I am searching for the biaxial strain in the (111) plane that brings the mean nearest-neighbour distance of TaC (rock salt) to 2.2205 Å, within 0.0020 Å. Each run is a PET-OMat-S calculation in UPET. I can only run the calculations at -3.6, -2.4, -1.2 and 0 %.

Starting at 0 %, I get 2.2387 Å.

So far the result is too high. I know that stretching a crystal usually moves its atoms apart, so the next setting to try was -2.4 %. It gave 2.2197 Å. This is within tolerance, so the search ends after two runs.